I ask at which strain along [111] under uniaxial stress the uniaxial stress of Ba2BiSbO6 (Fm-3m) reaches -1.166 GPa, within 0.200 GPa, and answer this with SevenNet-0 calculations in SevenNet 0.13.0. For this question I was limited to -2, -1, +1 and +2 %.

A first calculation at -2 % results in -2.562 GPa. At this point my result was too low. It is known that more stretching needs more tensile stress, so the next setting I chose was +1 %, and it yielded 1.168 GPa. A linear estimate from the last two points gives about -0.9 %. I therefore run at -1 %, the nearest available setting, and get -1.243 GPa. This matches the target of -1.166 GPa within the tolerance, so I stopped the search after three runs.

For completeness, I list every run in the sequence in which it was carried out.

```
strain (%)  uniaxial stress (GPa)
-2                         -2.562
1                           1.168
-1                         -1.243
```